The aim here is to find the strain along [100] under uniaxial stress at which the density of TiTaC2 (P4/mmm) reaches 9.87 g/cm³ within 0.01 g/cm³, using r2SCAN calculations in VASP. Runs are available at -1, 0, +1 and +2 % and at no other settings, which means the setting in question can only be one of these.

The initial run is made at +2 % and gives 9.70 g/cm³. It is known that stretching a crystal usually lowers its density. With the current value too low, this pointed the search toward 0 %, and the run there gave 9.81 g/cm³. Drawing a straight line through the two most recent points puts the target at roughly -1.1 %, and the run at -1 %, the nearest available setting, yields 9.87 g/cm³. This satisfies the tolerance, and the search is complete.

Taken together, the runs described above are summarized below in the order of their execution.

```
strain (%)  density (g/cm³)
2                      9.70
0                      9.81
-1                     9.87
```